### Finding the share of Mg replaced by Cd that gives PrMg3 (Fm-3m) a chosen Debye temperature

We look for the share of Mg replaced by Cd at which the Debye temperature of PrMg3 (Fm-3m) reaches 185.52 K, within 6.00 K, using MACE-MPA-0 in MACE 0.3.16. We can run at 0, 33.3, 66.7 and 100 % only.

A first run at 33.3 % returns 262.53 K. This lies above the target. A second run at 66.7 % sets the direction and gives 214.80 K.

Next, a linear estimate: about 87 %. The nearest available setting is 100 %, and it gives 189.06 K. The target of 185.52 K is thus met within the tolerance after three runs.